At what biaxial strain in the (0001) plane does Ge (P6_3/mmc) have a volume per atom of 22.56 Å³, within 0.04 Å³? r2SCAN runs in VASP 6.6.1 are used to find out. The available settings are -0.75, 0, +0.75 and +1.5 %, and nothing in between can be run.

A first calculation at +1.5 % returns 23.46 Å³. Current value: too high. It is known that stretching a crystal usually gives it more volume. Accordingly, 0 % comes next and gives 22.88 Å³. A straight line through the last two runs reaches the target near -0.83 %. The nearest available setting is -0.75 %, which gives 22.58 Å³. Close enough to 22.56 Å³. The search stops after three runs.